Finding the pressure at which ScAl2BiO6 (I-42m) attains a chosen band gap

This section concerns the pressure needed for the band gap of ScAl2BiO6 (I-42m) to reach 2.717 eV, within a tolerance of 0.004 eV. I ran LDA calculations in VASP at successive settings. Calculations can be carried out only at the following settings: 0, 2, 4 and 8 GPa.

My first run used 0 GPa and gave a value of 2.691 eV. My first run, at an end of the range of settings, fell short of the target. With every remaining setting on one side of it, I continued with 2 GPa and obtained 2.714 eV. The result agrees with the target within the tolerance, and the search was complete after two runs.